Using ABINIT 10.8.3 with PBE, candidates from 16 crystals with the half-Heusler structure are calculated one by one until the minimum optical phonon frequency matches 213.33 cm⁻¹ within 4.00 cm⁻¹.

From earlier calculations, the volume per atom is already known for each candidate:

| candidate | volume per atom (Å³) |
|---|---|
| ZrCoP | 15.460 |
| ScNiSb | 19.098 |
| NaLiS | 20.126 |
| AlInAu | 21.578 |
| NbFeSb | 17.613 |
| HfNiGe | 16.860 |
| TiNF | 9.964 |
| LuNiSb | 20.590 |
| ZrCoAs | 16.599 |
| ScPdSb | 21.638 |
| AlInHg | 25.187 |
| TaFeSb | 17.579 |
| HfNF | 11.520 |
| ZrNF | 11.762 |
| TiNiGe | 15.166 |
| ScPtSb | 21.728 |

Earlier results for crystals with the half-Heusler structure show that those with a larger volume per atom mostly have a lower minimum optical phonon frequency, and this guides the choice.

1. First, ZrNF is calculated, giving 234.01 cm⁻¹.
2. With the value above the target, TiNiGe is chosen for its larger volume per atom of 15.166 Å³. It yields 234.89 cm⁻¹.
3. Contrary to the rule of thumb, the result for TiNiGe lies further from the target, which shows that volume per atom is not all that matters. We carry on. Since the result is too high, we pick a crystal with a larger volume per atom, namely NbFeSb (17.613 Å³), and get 200.59 cm⁻¹.
4. Next, a linear estimate from the last two results gives a volume per atom of about 16.704 Å³, so ZrCoAs (16.599 Å³) is calculated. It gives 211.93 cm⁻¹.

The search among the candidates therefore ends with this crystal, whose result lies within the tolerance.